We wish to know the pressure at which the lattice parameter a of ScTaPb2O6 (P4/mmm) comes to 4.0179 Å, give or take 0.0050 Å. Calculations with PET-MAD-S 1.6, carried out in UPET 0.3.1, will settle the question. The settings at which a run can be made are 0, 4, 8 and 16 GPa, and none besides.

A first calculation at 0 GPa yields 4.0506 Å.

As the current value is too high and pressure usually shortens the lattice parameters, the search moves to 4 GPa. This gives 4.0208 Å.

That result is close enough to the target of 4.0179 Å, and the search ends after two runs.